## Setting biaxial strain in the (0001) plane so that WSeS (P-6m2) has the wanted density

The aim is to find the biaxial strain in the (0001) plane at which WSeS (P-6m2) has a density of 8.38 g/cm³, to within 0.02 g/cm³. The runs use r2SCAN+D3(BJ) in the unnamed plane-wave code. We can only run the calculations at 0, +0.8, +1.6 and +2.4 %.

The first run, at 0 %, gives 8.50 g/cm³. Our value is too high, and stretching a crystal usually lowers its density. The search therefore moves to +0.8 %, where we get 8.39 g/cm³. That is within the tolerance, and the search ends after two runs.